The task is to find which of 11 crystals of two elements has an elastic constant C11 of 541.7 GPa, within 20.0 GPa. Single-candidate runs with r2SCAN+SOC in the unnamed plane-wave code are used. Table: mean nearest-neighbour distance of the candidates, from earlier calculations.

| candidate | mean nearest-neighbour distance (Å) |
|---|---|
| LaIn3 (Cu3Au type) | 3.37 |
| InN (rock salt) | 2.33 |
| ReO3 (ReO3 type) | 1.87 |
| TiPd3 (Cu3Au type) | 2.75 |
| AlRu (CsCl type) | 2.58 |
| HfW2 (cubic Laves) | 2.84 |
| HfMo2 (cubic Laves) | 2.82 |
| RuSi (CsCl type) | 2.52 |
| NbN (rock salt) | 2.21 |
| ZrZn2 (cubic Laves) | 2.75 |
| InP (rock salt) | 2.75 |

The selection uses a trend seen in earlier results for crystals of two elements: a larger mean nearest-neighbour distance mostly comes with a lower elastic constant C11.

Run 1: ReO3, elastic constant C11 674.9 GPa. The result is too high. NbN, with a larger mean nearest-neighbour distance of 2.21 Å, follows and gives 678.1 GPa. The result for NbN moved away from the target, against the rule of thumb. The mean nearest-neighbour distance is therefore not all that counts. The search continues. Since the result exceeds the target, the search turns to RuSi, whose mean nearest-neighbour distance is larger, at 2.52 Å. Its result is 554.8 GPa. With a deviation from 541.7 GPa inside the tolerance, this crystal is the one sought.